## A search for a target volume per atom of Ga3B2Sb2P3 (R3m) by adjusting the pressure

Using PBE in VASP 6.6.1, we search for the pressure that gives Ga3B2Sb2P3 (R3m) a volume per atom of 19.1 Å³, within 0.1 Å³. The choice is limited to 0, 2, 4 and 8 GPa, because runs were possible only at these settings.

A first run at 8 GPa results in 18.3 Å³. Up to this point the value was too low. It is known that pressure lowers the volume per atom, so the search moved to 2 GPa and obtained 19.5 Å³. From a straight line through the last two runs, the target should be reached near 4.0 GPa. The run at 4 GPa, the nearest available setting, gives 19.1 Å³. The result lies close enough to 19.1 Å³ to count as a match, and the search stopped here.